The task: find the biaxial strain in the (0001) plane at which AlGa2InSe4 (P3m1) has an effective hole mass of 0.393 mₑ, within 0.010 mₑ. We calculate with LDA in GPAW. The structures come from an earlier relaxation with PBE+D3(BJ). Here the calculation accepts only a few settings, namely -2, -1, 0 and +1 %.

Our first setting is 0 %. It gives 0.225 mₑ.

We fall short of the target, but one point does not tell us which way to move. A second run at -1 % gives 0.271 mₑ.

The value approaches the target but does not reach it. At -2 %, further along, we get 0.396 mₑ.

This is within the tolerance, so the search stops here.

Exactly 0.393 mₑ corresponds, by interpolation between the runs, to about -1.98 %.

For reference, the table sets out all the runs so far, from first to last.

```
strain (%)  hole mass (mₑ)
0                    0.225
-1                   0.271
-2                   0.396
```